## Dependence of the transverse speed of sound of BaSnO3 (cubic perovskite) on pressure

Sought: the pressure that gives BaSnO3 (cubic perovskite) a transverse speed of sound of 3.746 km/s ± 0.020 km/s. Method: PBEsol. Program: Quantum ESPRESSO. Calculations are available only at 0, 5, 10 and 20 GPa.

The first run, at 0 GPa, gives 3.680 km/s.

Run 1 was placed at a boundary setting and returned a value below the target. All remaining candidates lie on one side of it. The next run, at 5 GPa, returned 3.783 km/s.

No available setting reaches 3.746 km/s within the tolerance. The two results that enclose it come from the neighbouring settings 0 GPa and 5 GPa. 5 GPa is the closer one, with 3.783 km/s. Linear interpolation places the target at about 3.2 GPa.